Selecting a crystal by phonon-limited resistivity at 300 K from among crystals of space group F222

This workflow searches 8 crystals of space group F222 for a phonon-limited resistivity at 300 K of 25.13 μΩ cm, accepting results within 0.90 μΩ cm. Each candidate is calculated in turn with r2SCAN in the unnamed plane-wave code.

The candidates and their Drude plasma energy, as found in earlier calculations, are as follows.

```
candidate	Drude plasma energy (eV)
TiVSi2Ge2	3.85
TiWSi2Ge2	3.33
TiSiGe	5.14
ZrTiSi2Ge2	5.27
TaSiGe	3.78
TiTaSi4	4.35
TiNbSi4	4.25
TiNbSi2Ge2	4.22
```

The search draws on a trend seen in earlier results for crystals of space group F222, where a higher Drude plasma energy mostly comes with a lower phonon-limited resistivity at 300 K.

1. First, TiWSi2Ge2 is calculated, giving 41.87 μΩ cm.
2. Since the value is too high, TiTaSi4 is tried next because of its higher Drude plasma energy of 4.35 eV. Its result is 11.88 μΩ cm.
3. A straight line through the last two results puts the target at a Drude plasma energy of about 3.90 eV. Of the remaining candidates, TiVSi2Ge2 comes closest (3.85 eV), and it gives 16.51 μΩ cm.
4. The last result is short of the target, so the search moves to TaSiGe, which has a lower Drude plasma energy (3.78 eV). It returns 33.32 μΩ cm.

The search ends here without a match. On the basis of the results so far and the rule guiding the search, the wanted crystal should have a Drude plasma energy between 3.78 eV and 3.85 eV, but none of the candidates not yet calculated falls in that range. The closest result was that of TaSiGe, at 33.32 μΩ cm.